# Matching a mean nearest-neighbour distance specification within crystals that contain platinum

Question: which of 11 crystals that contain platinum has a mean nearest-neighbour distance of 2.40 Å, within 0.02 Å? The mean nearest-neighbour distance is calculated for one candidate at a time with MACE-MPA-0 in MACE.

Each candidate's mean atomic mass is available beforehand, as listed here.

```
candidate,mean atomic mass (u)
AgPt3 (Cu3Au type),173.3
Pt2Mo (I4/mmm),162.0
Fe2CoPtB4 (Pm),51.1
MnFeNiPt (P4mm),91.1
NaPt2S3 (R-3m),84.9
NbPtSe2S2 (Imm2),85.0
LaPtBi (half-Heusler),181.0
PtBi (NiAs type),202.0
PtRu2 (C2/m),132.4
NiPdPt (P3m1),120.1
Ta12AlAgPt2 (P2/m),168.5
```

Among crystals that contain platinum, a higher mean atomic mass has mostly gone with a larger mean nearest-neighbour distance in earlier results, and the search uses this as a guide. The first candidate is NiPdPt, and its mean nearest-neighbour distance comes out as 2.62 Å. That is too high, so a crystal with a lower mean atomic mass is next: NaPt2S3, with a mean atomic mass of 84.9 u. It gives 2.48 Å. On a linear estimate, the target corresponds to a mean atomic mass of about 64.8 u. Running Fe2CoPtB4, the closest remaining candidate at 51.1 u, gives 1.99 Å. After three runs, the search ends without a candidate. The guiding rule and the data collected place the required mean atomic mass between 51.1 u and 84.9 u, and no remaining untried candidate lies there. Closest result: NaPt2S3, with 2.48 Å.